Using PBEsol in GPAW 26.7.0, we looked for the biaxial strain in its plane at which the minimum direct gap of W2Te3S (single layer) equals 1.304 eV to within 0.020 eV. Runs are only possible at the following settings: -1.5, 0, +1.5 and +3 %.

The first run, at 0 %, gives 1.254 eV. The value is too low, and one run cannot show which direction helps, so we add a run at −1.5 %, giving 1.306 eV. The result is within the tolerance, which completes the search after two runs.